# Progress on a search of crystals that contain copper by density

Among 8 crystals that contain copper, we want one with a density of 4.1 g/cm³, accepting a deviation of up to 0.1 g/cm³. The candidates are run one by one with HSE06 in VASP.

The following table lists the mean atomic mass of each candidate, known before the search.

| candidate | mean atomic mass (u) |
|---|---|
| AlCuTe2 (P-4m2) | 86.43 |
| AlCd2CuTe4 (I-42m) | 103.22 |
| ZnCu3S4 (P-43m) | 48.03 |
| CuS (zinc blende) | 47.80 |
| Ga3CuAsPTe2 (I2_12_12_1) | 79.23 |
| CuBS2 (I-42d) | 34.62 |
| BeCu2GeTe3Se (P1) | 83.81 |
| ZnCu2GeS4 (P1) | 49.17 |

Among crystals that contain copper, a higher mean atomic mass has mostly gone together with a higher density in earlier results. That trend helps decide which candidate to try next.

1. The search begins with AlCd2CuTe4, with a density of 5.5 g/cm³.
2. The result is above the target, which points to a crystal with a lower mean atomic mass. Next is CuS (47.80 u), giving 4.6 g/cm³.
3. Since the value is too high, we picked CuBS2, which has a lower mean atomic mass of 34.62 u. The result is 4.1 g/cm³.

This is within the tolerance, so this crystal is the one sought.